The question here is which of 12 bismuth-doped crystals has a substitution energy of 0.436 eV, to within 0.100 eV. I calculated the substitution energy of the candidates one after another with PBEsol, using VASP 6.6.1.

The following table gives the previously calculated distance to the site's neighbours for each candidate.

| candidate | crystal structure | defect | mean distance to neighbours (Å) |
|---|---|---|---|
| Cu2HgSiTe4 | I-42m | Bi-doped, cell of 32 atoms | 2.677 |
| SnPb3Te4 | R3m | Bi-doped, cell of 32 atoms | 3.216 |
| SnS2 | I-42d | Bi-doped, cell of 30 atoms | 2.603 |
| ZrTiPb2O6 | P4mm | Bi-doped, cell of 40 atoms | 2.145 |
| SiGeO4 | C222_1 | Bi-doped, cell of 24 atoms | 2.107 |
| RbGaSbH | P3m1 | Bi-doped, cell of 36 atoms | 2.748 |
| Si2SnO6 | C2 | Bi-doped, cell of 36 atoms | 2.108 |
| Cu2Sb | P4/nmm | Bi-doped, cell of 24 atoms | 2.809 |
| MgSc2Se4 | I4_1/amd | Bi-doped, cell of 28 atoms | 2.753 |
| Cr2AgTe4 | spinel | Bi-doped, cell of 28 atoms | 2.926 |
| Sb | R-3m | Bi-doped, cell of 32 atoms | 3.154 |
| MgZnSnO4 | Imma | Bi-doped, cell of 28 atoms | 2.223 |

Earlier results for bismuth-doped crystals show that those with a larger distance to the site's neighbours mostly have a lower substitution energy. I used this trend to guide the choice of candidates. I began with Bi-doped SnS2 and found a substitution energy of 1.601 eV. This is too high, so I turned to a crystal with a larger distance to the site's neighbours: Bi-doped Cu2Sb, whose distance to the site's neighbours is 2.809 Å. It gave 0.370 eV. This crystal is therefore the one I was looking for.